### Finding a crystal with a chosen surface energy among films with (11-20) faces

One at a time, candidates from 10 films with (11-20) faces are calculated with PBE in the unnamed code, until one shows a surface energy of 2.20 J/m² within 0.08 J/m². For each candidate, the mean nearest-neighbour distance is already known from earlier calculations:

```
candidate,crystal structure,film,mean nearest-neighbour distance (Å)
Cd2TeSe(11-20),P3m1,9.1 Å,2.68
Al2In2CoAu(11-20),R-3m,8.4 Å,2.50
Ga5AsP4(11-20),R3m,7.9 Å,2.37
Cd2Hg2Te3Se(11-20),R3m,9.3 Å,2.74
AlN(11-20),wurtzite,6.3 Å,1.83
Al2AsP(11-20),R-3m,5.5 Å,2.54
TaW2MoN4(11-20),P3m1,5.7 Å,2.08
CoCu(11-20),WC type,6.2 Å,2.39
LaGaO3(11-20),R-3c,5.6 Å,2.02
GaAg2Sn(11-20),P-6m2,9.7 Å,2.73
```

The choice is guided by a trend seen in earlier results for films with (11-20) faces: those with a larger mean nearest-neighbour distance mostly show a lower surface energy.

The search starts with Ga5AsP4(11-20), whose surface energy comes out as 0.68 J/m². The result is below the target. The next candidate, AlN(11-20), has a smaller mean nearest-neighbour distance of 1.83 Å and gives 2.19 J/m². With this result the target is met, and the search among the crystals is complete.